**A crystal with a set minimum direct gap, chosen from crystals of space group R3m**

This section searches 9 crystals of space group R3m for one whose minimum direct gap is 3.4 eV, within 0.1 eV. Each candidate is calculated in turn with B3LYP in VASP. Structural relaxation had been done earlier, with PBEsol. The candidates are listed below together with their known mean atomic masses.

```
candidate    mean atomic mass (u)
Al3InAs4                    61.93
SiGe3                       61.49
AlGaO3                      28.94
ScZnInO4                    41.31
AlGaIn2As4                  78.25
Mg2Zn3Se2S3                 49.89
AlB3P2N2                    18.67
ZnAlInO4                    38.74
Mg5Se2S3                    37.56
```

Since earlier results for crystals of space group R3m show that those with a higher mean atomic mass mostly have a smaller minimum direct gap, the mean atomic mass of each candidate offered a guide to where its minimum direct gap would lie.

1. For the first candidate, ZnAlInO4, the calculated minimum direct gap is 4.0 eV.
2. The result is too high. Turning to a higher mean atomic mass, the next candidate is Mg2Zn3Se2S3 (49.89 u), which gives 3.4 eV.

The search ends here, as this crystal is the one that was looked for.